For TaNbCN (P4/mmm), the question was at which biaxial strain in the (100) plane its density would equal 11.259 g/cm³, within 0.030 g/cm³. It was answered with PBEsol calculations run in Quantum ESPRESSO 7.5. The calculations could be set up only at the following settings: -2.4, -1.2, 0, +1.2 and +2.4 %.

A first run was made at 0 %, giving 11.620 g/cm³.

The value so far was too high. Since stretching a crystal usually lowers its density, the next run used +2.4 %, which gave 11.264 g/cm³. Since this lay within the tolerance, the search was complete.